This brief records a search for the pressure that brings the elastic constant C12 of CaMg2Sb2 (P-3m1) to 50.55 GPa, to within 1.00 GPa, using PBEsol as implemented in VASP. The admissible settings are limited to 0, 2, 4, 6 and 8 GPa.

At 4 GPa, the initial calculation yields 43.49 GPa. The value falls short of the target, and one run alone does not indicate the direction of change. A second run at 8 GPa yields 57.01 GPa. On a linear estimate from the last two runs, about 6.1 GPa is required. The run at 6 GPa, closest to this, gives 50.20 GPa. With 50.20 GPa at 6 GPa, the requirement is satisfied. In all, three runs were made.